Calculations with rigid-ion Morse, performed in LAMMPS 22 Jul 2025, are used to find the strain along [001] under uniaxial stress at which SnSiO4 (Cmmm) has a uniaxial stress of -3.2 GPa, allowing a deviation of 0.3 GPa. Calculations are available only at the settings -1, -0.5, +0.5 and +1 %.

A first calculation at +0.5 % gives a value of 1.5 GPa. It is established that more stretching needs more tensile stress. Since the value so far is too high, the search moved to -0.5 %, where the calculation gave -1.5 GPa. A straight line through the last two runs reaches the target at about -1.07 %. The nearest available setting is -1 %, which gives -3.1 GPa. This meets the target of -3.2 GPa within the tolerance, and the search concludes after three runs.